For IrRu3 (Pmm2), the biaxial strain in the (010) plane giving an in-plane stress of -5.9 GPa within 1.0 GPa is located with r2SCAN calculations in VASP 6.6.1. Calculations are available only at -1.5, -0.75, +0.75 and +1.5 %.

We start at +1.5 %, which gives 10.0 GPa. The current value is too high, and more stretching needs more tensile stress. Accordingly, +0.75 % is tried next and yields 5.3 GPa.

A straight line through the last two runs reaches the target at about -1.04 %. The nearest available setting, -0.75 %, gives -5.8 GPa. This meets the target within tolerance, which ends the search.

The runs described above are summarized in the following table, in order of execution.

```
strain (%)  in-plane stress (GPa)
1.5                          10.0
0.75                          5.3
-0.75                        -5.8
```